For Hf3GeO8 (Cmmm), we seek the pressure that brings the volume per atom to 9.928 Å³, allowing a deviation of 0.020 Å³. The values come from VASP 6.6.1 calculations with r2SCAN. Calculations are available at 0, 3, 6, 9 and 12 GPa and at no other settings.

We begin at 0 GPa, where the calculation yields 10.261 Å³. The value so far is too high. Since pressure lowers the volume per atom, the next setting is 3 GPa, which gives 10.147 Å³. A straight line through the last two runs reaches the target at about 8.8 GPa. The nearest available setting is 9 GPa, which gives 9.938 Å³. The run at 9 GPa gives 9.938 Å³, which meets the target. In all, three runs were needed.